The task is to determine the biaxial strain in the (001) plane that brings the band gap of ZrS3 (P2_1/m) to 1.165 eV ± 0.020 eV, by calculations with r2SCAN+D3(BJ) in the unnamed plane-wave code. Runs can be performed at -2, -1, 0, +1 and +2 % and at no other settings.

At +2 %, the starting point, the result is 1.564 eV.

A value too high at the extreme setting leaves settings on one side only. Of these, +1 % comes next. Its result is 1.544 eV.

The value moved toward the target without reaching it, so the search continues to 0 %. There the result is 1.452 eV.

A linear estimate from the last two results puts the target near -3.1 %. The closest setting available, -2 %, gives 1.152 eV.

At -2 %, with 1.152 eV, the target of 1.165 eV is met after four runs.